### Matching a wanted shear modulus with one of the crystals of space group R3c that contain oxygen

To find which of 8 crystals of space group R3c that contain oxygen has a shear modulus of 82 GPa, within 2 GPa, we run MACE-MPA-0 calculations in MACE on one candidate at a time.

Here is the mean nearest-neighbour distance of each candidate, as found in earlier calculations.

| candidate | mean nearest-neighbour distance (Å) |
|---|---|
| LiNbO3 | 1.94 |
| ScGaO3 | 1.98 |
| HfCoO3 | 2.06 |
| ScAlO3 | 1.93 |
| NaNbO3 | 2.02 |
| CrInO3 | 2.04 |
| AlGaO3 | 1.90 |
| ScInO3 | 2.10 |

We can use a trend from earlier results: in crystals of space group R3c that contain oxygen, a larger mean nearest-neighbour distance usually comes with a lower shear modulus. Candidate one is LiNbO3, and its shear modulus is 43 GPa. That is too low, so the next crystal should have a smaller mean nearest-neighbour distance: AlGaO3, with 1.90 Å. It gives 116 GPa. The last two results give a linear estimate of about 1.92 Å for the mean nearest-neighbour distance. Of the remaining crystals, ScAlO3, at 1.93 Å, is nearest, and it gives 103 GPa. After three runs, we stop. The results and the search rule point to a mean nearest-neighbour distance between 1.93 Å and 1.94 Å for the wanted crystal. No candidate left untried has a value there. The nearest we found was 103 GPa, for ScAlO3.